This part of the work searches over share of N replaced by C for ZrHfN2 (C2/m) until its lattice parameter c matches 5.6054 Å to within 0.0020 Å, using PBE calculations in the unnamed code. The available settings are 0, 6.25, 12.5 and 25 %, and nothing in between can be run.

The first run, at 25 %, gives 5.6418 Å. A value that is too high from the very end of the range narrows things down to one side. Our next run therefore used 12.5 %, and it returned 5.6234 Å. The linear estimate from the two most recent runs is about 0.3 %, so we went to the nearest available setting, 0 %. That gives 5.6067 Å. This is close enough to the target of 5.6054 Å, and we stop after three runs.